This page records a search for the biaxial strain in the (0001) plane that brings the elastic constant C13 of TiSiC2 (R3m) to 104.3 GPa (tolerance 0.4 GPa), using PBEsol in Quantum ESPRESSO 7.5. Runs are possible at -0.75, 0, +0.75 and +1.5 % and at no other settings.

At 0 % the result is 101.7 GPa. That is too low, and one run does not show which way to go, so I tried +1.5 %. It gives 96.0 GPa. A straight line through the last two runs reaches the target at about -0.68 %. The nearest setting available is -0.75 %, which gives 104.5 GPa. That is within the tolerance, so the search ends here.